**Minimum direct gap of Na2TaNbO6 (P4/m) as a function of biaxial strain in the (001) plane**

The aim is to find the biaxial strain in the (001) plane for which Na2TaNbO6 (P4/m) has a minimum direct gap of 2.14 eV, to within 0.01 eV. Calculations with PBE, carried out in VASP, serve this purpose. Only the settings 0, +1, +2 and +3 % are accessible to calculation.

An initial calculation at +3 % yields 1.93 eV. The search began at the edge of the range of settings, where the computed value proved too low. All remaining candidates lie on a single side, and among them +1 % is examined next, with a result of 2.14 eV. This agrees with the target within the tolerance, so no further calculation is required.